Adjusting strain along [001] under uniaxial stress to reach a chosen band gap in WO3 (ReO3 type)

The task was to determine at which strain along [001] under uniaxial stress WO3 (ReO3 type) has a band gap of 0.462 eV to within 0.004 eV. I answered it with PBEsol runs in VASP. In this setup, runs are possible only at -4.5, -3, -1.5 and 0 %.

I began with a run at 0 %, which gave 0.543 eV. I started at the end of the available range and got a value that was too high. That leaves only the settings on one side, and I continued with −1.5 %, which gave 0.515 eV. A straight line through the last two runs reaches the target at about −4.3 %. The nearest available setting is −4.5 %, which gave 0.459 eV. The result lies within the tolerance of the target, so no further runs are needed.